To find which of 16 crystals that contain scandium has a Debye temperature of 540.17 K within 20.00 K, candidates are calculated singly with PBEsol in CP2K 2026.2. The table lists the volume per atom of each candidate from earlier calculations.

| candidate | structure | volume per atom (Å³) |
|---|---|---|
| ScNiSb | half-Heusler | 18.624 |
| ScAlAs2 | P4/mmm | 19.663 |
| Sc2AlGaS5O | Cm | 18.257 |
| ScN | rock salt | 11.167 |
| LaScAl4 | F-43m | 20.251 |
| ScAlN2 | P4/mmm | 9.999 |
| CuScO2 | R-3m | 12.643 |
| LiSc | CsCl type | 20.759 |
| ScIn3N4 | Pm-3m | 12.448 |
| ScInN2 | P3m1 | 14.945 |
| ScTlSe2 | R-3m | 25.409 |
| ScN | zinc blende | 14.224 |
| Sc2Ti2O7 | Fd-3m | 10.599 |
| ScInN2 | P4/mmm | 12.051 |
| ScAuO2 | R-3m | 13.611 |
| ScAg | CsCl type | 19.379 |

For crystals that contain scandium, earlier results link the volume per atom to the Debye temperature: where the volume per atom is larger, the Debye temperature is mostly lower. The choice of candidates follows this.

1. A first calculation for ScAuO2 yields 318.99 K.
2. The target lies above this value, so ScAlN2, at a smaller volume per atom of 9.999 Å³, is calculated next: 994.60 K.
3. By a straight line through the two latest results, the target lies near a volume per atom of 12.429 Å³. The nearest remaining candidate is ScIn3N4, with 12.448 Å³, which gives 542.85 K.

This crystal satisfies the target, and no further candidates are needed.